Let's search 10 point defects in crystals that contain nitrogen for one whose defect formation energy comes to 2.00 eV, within 0.20 eV, calculating one candidate at a time with PET-OMAD-S in UPET 0.3.1.

Earlier calculations have the outward shift of the neighbours for all the candidates, listed below.

```
candidate   crystal structure                                                               defect  mean outward shift of neighbours (Å)
Ga8As7N                    R3                     N-on-As antisite (site 2 of 3), cell of 32 atoms                                -0.389
W3MoN4                   P3m1                            W vacancy (site 3 of 3), cell of 31 atoms                                -0.034
AlGa3As2N2               Cmm2                                          N vacancy, cell of 31 atoms                                -0.016
Ti4Al2CN                P-3m1                           Ti vacancy (next to 3 N), cell of 31 atoms                                 0.068
MoN                    P6_3mc                           Mo vacancy (site 2 of 2), cell of 31 atoms                                 0.003
ZrNbN2                  P-6m2                                         Nb vacancy, cell of 35 atoms                                 0.116
Hf2Ti2NbN5                R3m                           Ti vacancy (site 2 of 2), cell of 39 atoms                                 0.058
TaNbN2                  P-3m1                                         Ta vacancy, cell of 35 atoms                                 0.071
YSc2InN4                 P2/m                                   Y-on-In antisite, cell of 32 atoms                                 0.001
WMoN2                   P-6m2  W vacancy, +1% biaxial strain in the (0001) plane, cell of 35 atoms                                 0.065
```

Here is what guides the choice: among point defects in crystals that contain nitrogen, a larger outward shift of the neighbours mostly goes with a higher defect formation energy, going by earlier results.

1. The first candidate is the N-on-As antisite in Ga8As7N, and it gives 0.04 eV.
2. The result lies below the target. The next candidate therefore has a larger outward shift of the neighbours, namely the W vacancy in W3MoN4 at -0.034 Å, and gives 2.13 eV.

Here we have it: this crystal is the one we wanted.